This search goes through 11 crystals of space group C2/m that contain oxygen to find a density of 3.88 g/cm³, within 0.20 g/cm³. One candidate is calculated at a time, using PBE in VASP. The mean atomic mass of every candidate is known beforehand:

| candidate | mean atomic mass (u) |
|---|---|
| KNbO3 | 36 |
| Ca2ZrTiO6 | 32 |
| MnFeS2O8 | 25 |
| Zr2TiSiO8 | 32 |
| LuYSi2O7 | 39 |
| Pb6S5O | 118 |
| LiInO | 46 |
| Na2HfCoO4 | 43 |
| Pb6Te5O | 158 |
| Hf2VWO8 | 60 |
| LiNbO3 | 30 |

Earlier results for crystals of space group C2/m that contain oxygen show that those with a higher mean atomic mass mostly have a higher density. This guides the choice of the next candidate.

For a start, Hf2VWO8 is taken. Its density is 8.27 g/cm³. Since the value is too high, MnFeS2O8 is chosen next for its lower mean atomic mass, 25 u. It gives 3.43 g/cm³. A straight line through the last two results reaches the target at a mean atomic mass near 28 u. Next is LiNbO3, closest at 30 u, which gives 3.90 g/cm³. That settles it: this is the crystal that was looked for.